### Finding the strain along [0001] under uniaxial stress at which Zn2TeSe (R3m) reaches a target mean nearest-neighbour distance

Question: at which strain along [0001] under uniaxial stress does the mean nearest-neighbour distance of Zn2TeSe (R3m) reach 2.504 Å, within 0.001 Å? Calculations with Stillinger-Weber in LAMMPS 22 Jul 2025 answer it. Runs are possible only at -2, -1, 0, +1 and +2 %.

A run at 0 % opens the search with 2.510 Å.

Because stretching a crystal usually moves its atoms apart, a value that is too high calls for a step toward -1 %. That run yields 2.504 Å.

That is within the tolerance. The search ends after two runs.